This section describes a search for the biaxial strain in the (0001) plane at which the calculated mean nearest-neighbour distance of ZrSeS (P3m1) equals 2.628 Å within 0.001 Å. All runs used r2SCAN+D3(BJ) as implemented in VASP 6.6.1. Runs are available at 0, +1, +2 and +3 % and at no other settings.

Starting at 0 %, we obtain 2.604 Å. The value obtained so far is too low. Since stretching a crystal usually moves its atoms apart, the next run was made at +2 %, which gives 2.620 Å.

The last two values, joined by a straight line, point to about +3.0 %. Since +3 % is the closest available setting, it was used next and gives 2.628 Å. With the target of 2.628 Å now matched within the tolerance, the search ends after three runs.